I search for the share of Te replaced by Se that gives MoTe2 (single layer) a mean nearest-neighbour distance of 2.705 Å, within 0.009 Å. The runs use PBEsol in GPAW 26.7.0. I can run the calculations at 0, 16.7, 66.7, 83.3 and 100 % and at no other settings.

My first run is at 100 %. It gives 2.515 Å. A value below the target came from the very first run, which used an extreme setting. Only the settings on the opposite side are left, and 83.3 % is tried next, giving 2.537 Å. The step helps but falls short, so 16.7 % is next. It gives 2.621 Å. The value moves toward the target without reaching it, so I go on to 0 % and get 2.700 Å. That result is close enough to 2.705 Å, and the search ends after four runs.

The table below lists all the runs I describe above, in the order I ran them.

```
share replaced (%)  mean nearest-neighbour distance (Å)
100                                               2.515
83.3                                              2.537
16.7                                              2.621
0                                                 2.700
```